Matching a target minimum direct gap within crystals of space group R-3

Using PBEsol in GPAW, we calculate the minimum direct gap of 9 crystals of space group R-3 one by one until one comes within 0.10 eV of 4.49 eV.

Earlier calculations give the formation energy for each candidate:

```
candidate  formation energy (eV/atom)
LaCd2SbO6                      -1.851
Li6MoO6                        -2.008
AlInS3                         -0.848
Mg3WO6                         -2.570
MgTiF6                         -3.474
BaTiB2O6                       -2.862
Ca3WO6                         -2.891
BaV2Ni2O8                      -2.041
Sr3WO6                         -2.802
```

In earlier results for crystals of space group R-3, the crystals with a smaller minimum direct gap were mostly the ones with a higher formation energy, so we use the formation energy to guide the search. Our first calculation is for Mg3WO6. The result is 3.37 eV. Too low, so the next candidate should have a lower formation energy. We take MgTiF6 (-3.474 eV/atom) and get 4.69 eV. The result is above the target, so we move to a higher formation energy and try Ca3WO6, at -2.891 eV/atom. It gives 3.38 eV. The search ends here. From the numbers so far and the rule guiding the search, the crystal we want needs a formation energy somewhere between -3.474 eV/atom and -2.891 eV/atom. None of the candidates still untested falls in that range, so we are stopping. The best we saw was MgTiF6, with 4.69 eV.